Using PBEsol in GPAW, I look for the biaxial strain in the (0001) plane at which ZnS (wurtzite) reaches a density of 4.13 g/cm³, within 0.01 g/cm³. Available settings: 0, +0.75, +1.5 and +2.25 %. Calculations at other settings are not possible.

At 0 %, the result is 4.21 g/cm³.

My current result is too high, and stretching a crystal usually lowers its density. I therefore chose +0.75 % and obtained 4.17 g/cm³.

From a straight line through the last two points, the target lies at roughly +1.50 %. I use +1.5 % and get 4.13 g/cm³.

This result lies within the tolerance of the target, and I stop after three runs.